**Poisson's ratio of K2S (antifluorite) as a function of strain along [110] under uniaxial stress**

At which strain along [110] under uniaxial stress does K2S (antifluorite) reach a Poisson's ratio of 0.285, within 0.001? Runs with PBEsol in Quantum ESPRESSO 7.5 answer this. Only -1.5, -0.75, 0, +0.75 and +1.5 % are open for calculation.

Starting at 0 %: 0.290. The value is above target. To find the direction, a second run at +0.75 % gives 0.288. The last two runs put the target at about +1.88 % on a straight line. The closest setting, +1.5 %, gives 0.285. This is within tolerance of the target, so the search ends.